Calculations with PBEsol in GPAW search 12 crystals that contain germanium for a density of 11.171 g/cm³, within 0.300 g/cm³. One candidate is calculated at a time. Each candidate's mean atomic mass is known beforehand, as listed below.

```
candidate    structure  mean atomic mass (u)
Li2WGeTe6           R3                   104
SiGe7             Pmm2                    67
MnFe6Ge         P4/mmm                    58
ZrTiSi3Ge           C2                    49
Si2GeC            Pmm2                    35
Ag2GePbS4         Fmm2                    78
IrMoGe          P4/nmm                   120
ZrIr3Si3Ge          Pm                   103
Hf2Si3GeN8          Pm                    45
Ti2TaPd3Ge3       Amm2                    90
ZnCdGe2P4          I-4                    56
PtIrSiGe            Pm                   122
```

Among crystals that contain germanium, a higher mean atomic mass mostly goes with a higher density, according to earlier results. The search made use of this.

The first candidate is PtIrSiGe. Its density is 13.392 g/cm³.

The result is above the target. So the next candidate has a lower mean atomic mass: ZrIr3Si3Ge, at 103 u. It gives 11.079 g/cm³.

This crystal is therefore the one sought.